**Searching among films that contain nickel for a target surface energy**

Which of 10 films that contain nickel has a surface energy of 1.773 J/m², within 0.050 J/m²? To answer this, candidates are calculated one after another with PW91 in SIESTA.

Earlier calculations give the following values of mean nearest-neighbour distance for the candidates.

| candidate | crystal structure | film | mean nearest-neighbour distance (Å) |
|---|---|---|---|
| NiW(110) | P4/mmm | 11.3 Å | 2.580 |
| Li2NiAuO4(100) | I-4m2 | 6.5 Å | 1.996 |
| NiIrGe2(010) | P2_1/m | 5.4 Å | 2.418 |
| ZrNi(001) | Cmcm | 6.1 Å | 2.577 |
| NiCu2(001) | I4/mmm | 5.3 Å | 2.486 |
| NiSi(001) | P2_13 | 4.5 Å | 2.308 |
| Ni2CuIr(110) | Pmmm | 6.3 Å | 2.522 |
| Ni3Mo(100) | Pmmn | 6.4 Å | 2.492 |
| Al3Ni2(0001) | P-3m1 | 19.6 Å | 2.446 |
| Co2NiIr(110) | Pmmm | 6.3 Å | 2.488 |

Earlier results for films that contain nickel show that those with a larger mean nearest-neighbour distance mostly have a higher surface energy. This was used to guide the choice of the next candidate. Starting with ZrNi(001), the calculated surface energy is 2.127 J/m². The value lies above the target. The next candidate, Ni3Mo(100), has a smaller mean nearest-neighbour distance of 2.492 Å and gives 2.441 J/m². The result for Ni3Mo(100) moved away from the target, against the rule of thumb, so the mean nearest-neighbour distance is not all that counts. The search continues. Since the value is too high, the next candidate is NiIrGe2(010), with a smaller mean nearest-neighbour distance of 2.418 Å. Its result is 1.638 J/m². A straight line through the last two results suggests a mean nearest-neighbour distance near 2.430 Å. Of those remaining, Al3Ni2(0001) (2.446 Å) is closest, and it gives 1.748 J/m². This crystal is therefore the one the search was looking for.